Which of these 12 crystals of space group Pmmm that contain silicon has a density of 6.78 g/cm³, within 0.10 g/cm³? Each candidate is calculated in turn, with WC in SIESTA 5.4.2. The mean atomic mass is known for all of them. It is listed below.

```
candidate	mean atomic mass (u)
Ti3TaSi2Ge2	65.7
ZrTi3Si4	43.4
ZrTi2MoSi4	49.4
ZrTi2TaSi4	60.0
TaNbV2Si4	61.0
ZrVPd2Si4	58.4
ZrTiSi2	48.8
HfWSiGe	115.8
HfTi3Si4	54.3
ZrHfTi2Si4	59.7
TiTaSiGe	82.4
ZrTiSiGe	60.0
```

For crystals of space group Pmmm that contain silicon, a higher mean atomic mass mostly goes with a higher density. We use this to pick the next candidate.

The first candidate is ZrTi3Si4. Its density comes out at 4.75 g/cm³.

The result is below the target. So the next pick is Ti3TaSi2Ge2, with a higher mean atomic mass of 65.7 u. It gives 7.11 g/cm³.

The last two results define a straight line. It meets the target near a mean atomic mass of 62.6 u. Closest left: TaNbV2Si4, at 61.0 u, giving 7.12 g/cm³.

With TaNbV2Si4 the result got worse, not better. So the mean atomic mass is not the whole story. The search continues. Since the result is too high, the next candidate has a lower mean atomic mass. This is ZrVPd2Si4, with 58.4 u. Its result: 6.75 g/cm³.

This is the crystal that was sought.